In this example we search 10 crystals of space group I4/mmm for one with a lattice parameter a of 4.13 Å, within 0.04 Å. Each candidate's lattice parameter a is calculated in turn with PBE+D4 in VASP 6.6.1. Before we start, here is the mean atomic mass of each candidate, which is known in advance.

```
candidate  mean atomic mass (u)
BaLaBi                    161.7
Sr2Bi                     128.1
In                        114.8
Ca2Bi                      96.4
Ba2Bi                     161.2
Ba2CaN2                    68.6
Ba2BeN2                    62.3
La                        138.9
Ca                         40.1
KLaBi                     129.0
```

In earlier results for crystals of space group I4/mmm, the mean atomic mass and the lattice parameter a mostly rise together, with a higher mean atomic mass going with a larger lattice parameter a. This tells us which candidate to pick. We begin with Ba2Bi, which gives a lattice parameter a of 5.29 Å. Since the value is too high, we look for a lower mean atomic mass. Ba2CaN2 has 68.6 u, and its result is 4.08 Å. That is too low, so we pick a crystal with a higher mean atomic mass: Ca2Bi, whose mean atomic mass is 96.4 u. It gives 4.81 Å. It is worth pausing to see why we stop here. The guiding rule, together with what we have calculated, tells us that mean atomic mass ought to lie between 68.6 u and 96.4 u. When we check the remaining candidates, none of them does. The best result we obtained was for Ba2CaN2, at 4.08 Å, after three runs in all.